Matching a target band gap within crystals of space group Cm

Which of 15 crystals of space group Cm has a band gap of 0.91 eV, within 0.08 eV? The band gap is calculated for one candidate at a time with HSE06 in VASP. All structures used here had previously been relaxed with PBEsol.

The table below gives the mean atomic mass of every candidate, which is known in advance.

| candidate | mean atomic mass (u) |
|---|---|
| GeSnSb2Te5 | 119 |
| Al3Ga3SbAs3P2 | 58 |
| Mg3ZnTe4 | 81 |
| AlGaInAs3 | 73 |
| AlGa2InSb2AsP | 79 |
| Zn3Cd3Te2Se3S | 88 |
| GaInSbP | 84 |
| AlGa2P3 | 43 |
| ZrTiN2O | 37 |
| Mg5Se2S3 | 38 |
| InSbTe2Se | 114 |
| Mg2ZnPbTe4 | 104 |
| Zn4Te2SeS | 78 |
| AlGa3Sb4 | 90 |
| ZnCd3Te4 | 114 |

Among crystals of space group Cm, a higher mean atomic mass has mostly gone with a smaller band gap in earlier results, and the search uses this as a guide.

Starting with GeSnSb2Te5, the band gap comes out at 0.00 eV. Since the value is too low, the search turns to a lower mean atomic mass, choosing AlGa3Sb4 (90 u). It gives 0.89 eV. With this result the target is met, and the search among the crystals is complete.